## Candidates from crystals of space group Cmmm with a required density

Which of 12 crystals of space group Cmmm has a density of 5.40 g/cm³, within 0.10 g/cm³? To find out, we calculate the density of one candidate after another with rev-vdW-DF2 in Quantum ESPRESSO. The following table lists the candidates together with their known mean atomic mass.

```
candidate   mean atomic mass (u)
AuAsF4                      58.0
AuSbF4                      65.8
AuBiF4                      80.3
NbGaF8                      31.5
CuBiH4                      46.1
BeCdH2F2                    26.9
Te                         127.6
TlAuH4                      67.6
GaAuH4                      45.1
BiSbO4                      65.8
CdCuH2F2                    36.0
HfAg2MoF12                  44.9
```

The choice of candidates is guided by earlier results for crystals of space group Cmmm, in which a higher mean atomic mass mostly came with a higher density.

The search begins with AuSbF4. Its calculated density is 5.87 g/cm³.

Since the value is too high, the next candidate is AuAsF4, with a lower mean atomic mass of 58.0 u. Its result is 5.79 g/cm³.

That is above the target, so we choose CuBiH4, whose mean atomic mass of 46.1 u is lower. It gives 6.80 g/cm³.

Contrary to the rule of thumb, CuBiH4 lies further from the target than before. So the mean atomic mass does not decide alone, and we go on. Since the value is too high, the next candidate is BeCdH2F2, with a lower mean atomic mass of 26.9 u. Its result is 3.59 g/cm³.

From a linear estimate through the last two results, the target lies near a mean atomic mass of 37.7 u. The closest remaining candidate is CdCuH2F2, at 36.0 u, which gives 5.42 g/cm³.

This crystal therefore meets the requirement, which completes the search.